We sought the crystal among 14 crystals of space group Cc that contain sulfur whose volume per atom is 21.11 Å³, within 0.30 Å³. The volume per atom was calculated for one candidate at a time with PBEsol in GPAW.

The mean atomic mass of each candidate is already known and is listed below.

\begin{tabular}{lr}
\hline
candidate & mean atomic mass (u) \\
\hline
Cu2SnS3 & 57.00 \\
AlAuSeS & 83.75 \\
GaCuHg2Se3S & 100.43 \\
AlGaTeSeS & 67.07 \\
In2S3 & 65.16 \\
Cu2GeS3 & 49.32 \\
Cd4SiS6 & 60.92 \\
Al2S3 & 30.03 \\
Cs4SnTeS3 & 97.13 \\
Ga2SeS2 & 56.51 \\
AlGaTeS2 & 57.69 \\
In2Ag2GeS6 & 64.58 \\
GaAuS3 & 72.57 \\
InAuS3 & 81.59 \\
\hline
\end{tabular}

Earlier results for crystals of space group Cc that contain sulfur show that those with a higher mean atomic mass mostly have a larger volume per atom. This trend guides the choice of candidates. For the first candidate, AlAuSeS, the volume per atom came out as 22.00 Å³. Since the value was above the target, we chose a crystal with a lower mean atomic mass. The choice was InAuS3, at 81.59 u, which gave 23.12 Å³. The value for InAuS3 moved away from the target, which the rule of thumb did not predict. Other factors besides the mean atomic mass are involved. To lower the result, the next candidate needed a lower mean atomic mass. GaAuS3, with 72.57 u, gave 20.94 Å³. It is therefore the crystal that was looked for. The search required three runs.